### Screening selenium vacancies in crystals that contain selenium for a chosen defect formation energy

In this exercise, the defect formation energy of 9 selenium vacancies in crystals that contain selenium is calculated candidate by candidate with PBE+D3(BJ) in GPAW 26.7.0, until one is found at 2.946 eV within 0.060 eV.

Earlier work has established the maximum shift of a host atom of all candidates. The values are as follows.

```
candidate  crystal structure                                                                              defect  max. shift of a host atom (Å)
Nb2TeSe3                P3m1  Se vacancy (site 1 of 3), +1% biaxial strain in the (0001) plane, cell of 23 atoms                           0.48
HfTi4Se10              P-3m1                                          Se vacancy (site 2 of 5), cell of 44 atoms                           0.33
Mo4TeSe7                  Pm                                          Se vacancy (site 5 of 7), cell of 23 atoms                           0.05
Ga8Se5S3                  Cm                                          Se vacancy (site 2 of 5), cell of 31 atoms                           0.25
Sn2SeS3                 P3m1                Se vacancy, +1% biaxial strain in the (0001) plane, cell of 23 atoms                           0.59
Nb2SeS3                 P3m1                                                        Se vacancy, cell of 23 atoms                           0.38
SiSe2                   Ibam                                                        Se vacancy, cell of 35 atoms                           0.35
MoSeS                   P3m1                                          Se vacancy (site 2 of 4), cell of 35 atoms                           0.03
Sn2Se3S                 C2/m                                          Se vacancy (site 3 of 3), cell of 23 atoms                           0.61
```

Among selenium vacancies in crystals that contain selenium, a larger maximum shift of a host atom has mostly gone together with a lower defect formation energy in earlier results. We use this tendency to choose among the candidates. The first candidate is the Se vacancy in Nb2SeS3. Its defect formation energy comes out as 2.172 eV. Since the value is too low, the next candidate should have a smaller maximum shift of a host atom. We choose the Se vacancy in Mo4TeSe7 (0.05 Å), which gives 3.267 eV. As the result is too high, we proceed to the Se vacancy in Ga8Se5S3, whose maximum shift of a host atom of 0.25 Å is larger. The calculation gives 2.744 eV. The closest result of the search was 2.744 eV, obtained for the Se vacancy in Ga8Se5S3. It does not complete the exercise, however. The rule applied throughout, combined with the results so far, confines the wanted maximum shift of a host atom to the interval from 0.05 Å to 0.25 Å, and no untried candidate has a value there. After three runs, the search is ended without a crystal being found.